Target: a volume per atom of 13.046 Å³ for Fe2Ni2Pd3Pt (Amm2), within 0.006 Å³. Parameter: strain along [010] under uniaxial stress. Method: PBEsol in VASP 6.6.1. Settings other than 0, +1.2, +2.4 and +3.6 % cannot be run.

A first calculation at +3.6 % yields 13.137 Å³.

So far the value is too high. It is known that stretching a crystal usually gives it more volume. The next setting is therefore +2.4 %, which gives 13.090 Å³.

A straight line through the last two runs reaches the target at about +1.3 %. The nearest available setting is +1.2 %, which gives 13.046 Å³.

This meets the target of 13.046 Å³ within the tolerance, and the search stops here.